## SrBrF (P4/nmm): setting the electron affinity by thickness of a film with (100) faces

The task for SrBrF (P4/nmm) is to find the thickness of a film with (100) faces that brings its electron affinity to 1.623 eV, within 0.007 eV, using PBEsol calculations in Quantum ESPRESSO 7.5. We can run at 4.2, 6.3, 8.4 and 10.5 Å, with nothing in between.

A first run is made at 4.2 Å and gives 2.245 eV. With the starting run at the edge of the range and its value too high, all remaining candidates lie on one side. Result for 8.4 Å: 1.626 eV. This meets the tolerance. Search finished.